Using PET-MAD-S 1.6 in UPET 0.3.1, we calculate the maximum zone-centre phonon frequency without LO shift of 12 crystals of space group R3m one at a time until one comes to 368.2 cm⁻¹, within 20.0 cm⁻¹.

We already have the bulk modulus for each candidate from previous calculations:

| candidate | bulk modulus (GPa) |
|---|---|
| HfZnP2 | 70.07 |
| Ga2CS | 93.58 |
| Si6GeSn3 | 66.58 |
| AgInTe2 | 37.03 |
| Ge4Pb7C3 | 54.08 |
| AlInP2 | 71.36 |
| WMoB4 | 254.92 |
| ZrHf2PC | 131.14 |
| Zn6CdTe4Se3 | 49.82 |
| InAlN2 | 169.19 |
| In5AsN4 | 109.94 |
| Al2GaIn2As5 | 61.56 |

The choice is guided by what earlier results show for crystals of space group R3m, namely that a higher bulk modulus mostly comes with a higher maximum zone-centre phonon frequency without LO shift.

We calculate ZrHf2PC first and obtain 506.4 cm⁻¹.

The result lies above the target. We therefore move to Ga2CS, with a lower bulk modulus of 93.58 GPa, and obtain 645.8 cm⁻¹.

Contrary to the rule of thumb, Ga2CS takes us further from the target. The bulk modulus is clearly not the only factor, and the search goes on. To bring the value down, we pick Zn6CdTe4Se3, whose bulk modulus of 49.82 GPa is lower. This yields 229.3 cm⁻¹.

A linear estimate based on the last two results suggests a bulk modulus of about 64.41 GPa. We therefore calculate Si6GeSn3, whose bulk modulus of 66.58 GPa is the nearest remaining, and find 465.0 cm⁻¹.

A straight line through the last two results puts the target at a bulk modulus of about 59.70 GPa. Of the candidates left, Al2GaIn2As5 comes nearest (61.56 GPa), and it gives 375.0 cm⁻¹.

Since the result lies within the tolerance, this is the crystal sought and no further candidates need checking.